**Search among germanium-doped crystals for a target change in volume per atom**

This report covers a search among 14 germanium-doped crystals for a change in volume per atom of −0.98 % within 0.10 %. Each candidate is calculated separately with PBE+D3(BJ) in the unnamed plane-wave code. Starting point: distance to the site's neighbours per candidate, from earlier calculations.

| candidate | crystal structure | defect | mean distance to neighbours (Å) |
|---|---|---|---|
| AsPO4 | Pnma | Ge-doped, cell of 48 atoms | 1.767 |
| Al4TeSeS2 | P3m1 | Ge-doped, cell of 32 atoms | 2.600 |
| BiSb3Te3S3 | R3m | Ge-doped, cell of 30 atoms | 2.639 |
| Ga8Se7S | Cm | Ge-doped, cell of 32 atoms | 2.503 |
| GaIn2Se3 | P1 | Ge-doped, cell of 36 atoms | 2.598 |
| Sb2TeSeS | P2/m | Ge-doped, cell of 40 atoms | 2.861 |
| Ga4Te2SeS | P3m1 | Ge-doped, cell of 32 atoms | 2.618 |
| Ga8Te2Se3S3 | P3m1 | Ge-doped, cell of 48 atoms | 2.628 |
| Sb4Te3Se3 | Pm | Ge-doped, cell of 40 atoms | 2.921 |
| GaIn3Te2Se2 | P3m1 | Ge-doped, cell of 32 atoms | 2.741 |
| Al8Se5S3 | Pm | Ge-doped, cell of 32 atoms | 2.496 |
| SbAs7 | Pm | Ge-doped, cell of 32 atoms | 2.566 |
| Al3Tl3TeSe5 | Cm | Ge-doped, cell of 36 atoms | 2.710 |
| AlGaIn2Se3S | P3m1 | Ge-doped, cell of 32 atoms | 2.589 |

For germanium-doped crystals, earlier results link a larger distance to the site's neighbours to a mostly smaller change in volume per atom. The next candidate is chosen on that basis.

Starting with Ge-doped Ga8Te2Se3S3, the calculated change in volume per atom is 0.19 %.

The result is too high. Ge-doped Sb4Te3Se3, with a larger distance to the site's neighbours (2.921 Å), follows and gives −1.03 %.

This is the crystal that was looked for, and the search ends.